## Finding the pressure that gives WMo3S8 (Pmm2) a chosen lattice parameter a

For WMo3S8 (Pmm2), we look for the pressure that gives a lattice parameter a of 3.104 Å, to within 0.002 Å. Each run is a PET-OMAD-S+D3(BJ) calculation in UPET 0.3.1. We can carry out runs at 0, 1.5, 3 and 4.5 GPa and at no other settings.

The first run, at 0 GPa, gives 3.111 Å. So far the value is too high. Physics gives a clear hint here: pressure usually shortens the lattice parameters. Following that hint, we move to 3 GPa and obtain 3.088 Å.

A straight line through the last two runs reaches the target at about 0.9 GPa. The nearest setting available is 1.5 GPa, which gives 3.099 Å. No available setting meets the tolerance. The neighbours 0 GPa and 1.5 GPa bracket 3.104 Å, yet both miss it by too much. The best we can offer is 1.5 GPa, which gives 3.099 Å. Interpolating linearly between them puts the target at roughly 0.9 GPa.